One at a time, candidates from 8 crystals of four elements are calculated with PBEsol in VASP 6.6.1, until one shows a bulk modulus of 81.4 GPa within 4.0 GPa. The following values of mean nearest-neighbour distance come from earlier calculations on the candidates.

```
candidate,structure,mean nearest-neighbour distance (Å)
Al2AgAuO4,P-6m2,1.9635
BaNaVF6,P312,2.0510
Al4GaAsP4,Cm,2.3737
In4SbAsP2,P-4m2,2.6099
MgCd2C3N6,C2/m,1.5020
AlGa3SbAs3,R3m,2.4899
Ga2InAsP2,Imm2,2.4027
Mg3Si2GeN6,P31m,1.8023
```

For crystals of four elements, earlier results suggest that the bulk modulus is mostly lower where the mean nearest-neighbour distance is larger. The choice of candidates follows this trend.

Starting with MgCd2C3N6, the bulk modulus comes out at 99.1 GPa.

The result is above the target. The next candidate, Mg3Si2GeN6, has a larger mean nearest-neighbour distance of 1.8023 Å and gives 151.6 GPa.

Contrary to the rule of thumb, Mg3Si2GeN6 took the value further from the target. The mean nearest-neighbour distance is evidently not the only factor, and the search goes on. To bring the value down, a crystal with a larger mean nearest-neighbour distance is chosen: Al4GaAsP4, at 2.3737 Å. It gives 83.4 GPa.

With this result the target is met, and the search among the crystals is complete.